The workflow calculates the Fermi velocity of 10 crystals with the Heusler structure, one at a time. It stops when a result lies within 0.3 ×10⁵ m/s of 2.8 ×10⁵ m/s. The calculations use PBEsol in Quantum ESPRESSO.

Earlier calculations give the volume per atom for every candidate. They are listed below.

| candidate | volume per atom (Å³) |
|---|---|
| LiAg2Sn | 17.39 |
| Li2CuAs | 12.97 |
| NaAu2Sb | 19.76 |
| LiAg2Ge | 15.64 |
| GaFe2Co | 11.36 |
| LiPd2Si | 12.69 |
| Ni2AgSi | 12.14 |
| LiAg2Si | 14.70 |
| CuPd2Sn | 15.11 |
| TiZnPd2 | 14.43 |

Earlier results cover crystals with the Heusler structure. They show that a larger volume per atom mostly comes with a higher Fermi velocity. The workflow uses this to pick candidates. Candidate one is Ni2AgSi. It yields 6.2 ×10⁵ m/s. Since the value is too high, the next crystal needs a smaller volume per atom. GaFe2Co has a volume per atom of 11.36 Å³. Its calculated value is 2.7 ×10⁵ m/s. The target of 2.8 ×10⁵ m/s is met by this crystal. The search stops after two runs.